Target: maximum zone-centre phonon frequency without LO shift = 363.29 cm⁻¹ ± 20.00 cm⁻¹. Candidates: 13 crystals that contain hafnium. Method: MACE-MPA-0 in MACE 0.3.16, one candidate per run. The mean nearest-neighbour distance of each candidate is known from earlier calculations and is listed below.

| candidate | structure | mean nearest-neighbour distance (Å) |
|---|---|---|
| ZrHfSi2 | Pm | 2.5778 |
| ZrHfSiSnO8 | Pmmm | 1.9794 |
| HfTi5N6 | P-6m2 | 2.1322 |
| Y2HfSiO7 | Cm | 1.8640 |
| HfRuPb2O6 | Fm-3m | 2.1878 |
| Zr3HfO8 | R-3m | 2.2130 |
| HfSnO3 | P4mm | 2.1269 |
| ZrHf5C2N4 | P-3m1 | 2.2692 |
| Hf3Ti2O10 | I4/mmm | 2.1456 |
| HfFeB | P-62m | 2.3232 |
| NaLaHf2S6 | Amm2 | 2.5757 |
| HfGeO4 | P6_3mc | 1.7783 |
| Hf2Ta3N5 | R-3m | 2.2221 |

Rule from earlier results, limited to crystals that contain hafnium: a larger mean nearest-neighbour distance mostly goes with a lower maximum zone-centre phonon frequency without LO shift. This rule guides the choice.

1. Calculation begins with ZrHf5C2N4, which gives 603.35 cm⁻¹.
2. Too high. Next: NaLaHf2S6, with a larger mean nearest-neighbour distance (2.5757 Å). Result: 409.31 cm⁻¹.
3. The result exceeds the target. The next candidate has a larger mean nearest-neighbour distance: ZrHfSi2 (2.5778 Å), giving 353.92 cm⁻¹.

This is the crystal sought. The search is complete after three runs.